Strain along [1-100] under uniaxial stress and the volume per atom of WMoC (P3m1)

The aim was to find the strain along [1-100] under uniaxial stress at which the volume per atom of WMoC (P3m1) reached 12.02 Å³, within 0.01 Å³. Each run was a PBEsol calculation in Quantum ESPRESSO. The calculations could be set up only at the following settings: -4.5, -3, -1.5 and 0 %.

The search began at 0 %, which gave 12.29 Å³. The value so far was too high. Since stretching a crystal usually gives it more volume, the next run used −3 %, which gave 12.11 Å³. From the last two runs, a linear estimate placed the target near −4.5 %. The closest setting that could be used was −4.5 %, where the value was 12.03 Å³. That value was close enough to 12.02 Å³, and the search stopped there, having taken three runs.